# Li2W2O7 (P-1): adjusting biaxial strain in the (001) plane to reach a prescribed volume per atom

At what biaxial strain in the (001) plane does Li2W2O7 (P-1) attain a volume per atom of 12.485 Å³, to within 0.020 Å³? Calculations with PBEsol in Quantum ESPRESSO are used to answer this. Within this study, a crystal can be evaluated at -2, -1, 0, +1 and +2 % only.

The initial setting is 0 %. This gives 12.350 Å³. The result up to this point is too low. Given that stretching a crystal usually gives it more volume, the setting +2 % is examined next. It gives 12.600 Å³. Drawing a straight line through the two most recent points, one expects the target at roughly +1.1 %. The run at +1 %, the nearest available setting, gives 12.476 Å³. With this result inside the tolerance, the search is complete after three runs.